# How to pick, from films with (110) faces, a crystal with a chosen surface energy

Here we search 10 films with (110) faces for one with a surface energy of 2.96 J/m², with a tolerance of 0.06 J/m². Each step is a PBE calculation in VASP 6.6.1 for a single candidate.

From earlier calculations, we already know the mean nearest-neighbour distance of each candidate. They are listed here.

```
candidate       crystal structure    film  mean nearest-neighbour distance (Å)
Ba2S3(110)                 I4_1md   6.5 Å                               2.6720
ZnFeNiSn(110)                P4mm   4.3 Å                               2.4839
CaB6(110)                   Pm-3m  14.7 Å                               1.8600
InCuTe2(110)                I-42d   6.7 Å                               2.6110
NaBi(110)                  P4/mmm   7.3 Å                               3.4121
K2BrCl(110)                P4/mmm   6.6 Å                               3.1957
BaSrCl2F2(110)               Imma   6.5 Å                               2.6340
MgSnAs2(110)                I-42d   6.5 Å                               2.6118
In2Ni3Bi2(110)               C2/m   8.0 Å                               2.6305
NiSi(110)                    Pnma   8.4 Å                               2.2353
```

For films with (110) faces, earlier results suggest that a larger mean nearest-neighbour distance usually goes with a lower surface energy. This helps us decide which candidate to try.

We start with BaSrCl2F2(110). The calculation gives 0.40 J/m².

To bring the value up toward the target, we try CaB6(110), with a smaller mean nearest-neighbour distance of 1.8600 Å. The result is 2.95 J/m².

This is within the tolerance of the target, so this crystal is the one we were looking for.